The task is to find the pressure at which the volume per atom of Ta (bcc) reaches 17.908 Å³, within 0.020 Å³, using optB88-vdW calculations in VASP. Only the settings 0, 1.5, 3 and 4.5 GPa were available for the runs.

A first run is made at 0 GPa and gives 18.181 Å³. It is known that pressure lowers the volume per atom. With the current value too high, this points to 3 GPa, and the result there is 17.921 Å³. Here the target of 17.908 Å³ is met within the tolerance, after two runs in total.